The aim is to find the pressure at which the minimum direct gap of Ca2TiSnO6 (P4/mmm) reaches 4.58 eV, within 0.01 eV. Calculations with GLLB-SC in GPAW 26.7.0 are used to answer this. The crystal structures were relaxed beforehand with r2SCAN. Runs can be carried out at 0, 3, 6, 9 and 12 GPa, and at no other settings.

At 0 GPa, the initial calculation yields 4.52 eV. Because the opening run at the extreme end of the range already produced a value below the target, the search could move in one direction only. At 6 GPa the result was 4.63 eV. A linear estimate based on the last two results gives about 3.3 GPa. At 3 GPa, the nearest available setting, the value is 4.58 eV. The result is close enough to the target value of 4.58 eV, so the search ends after three runs.